## Setting the strain along [0001] under uniaxial stress to hit a target density for PdTe (NiAs type)

The density of PdTe (NiAs type) should come to 9.06 g/cm³, within 0.01 g/cm³. I searched for the strain along [0001] under uniaxial stress that does this, using r2SCAN in the unnamed code. We can only run it at -3.6, -2.4, -1.2 and 0 %.

The starting point was 0 %, which gave 8.94 g/cm³. So far the value is too low. Since stretching a crystal usually lowers its density, the next setting should be -2.4 %. It gives 9.02 g/cm³. Drawing a straight line through the last two points gives about -3.6 %. The closest I could run was -3.6 %, which gave 9.06 g/cm³. This lies within the tolerance of the target. The search took three runs.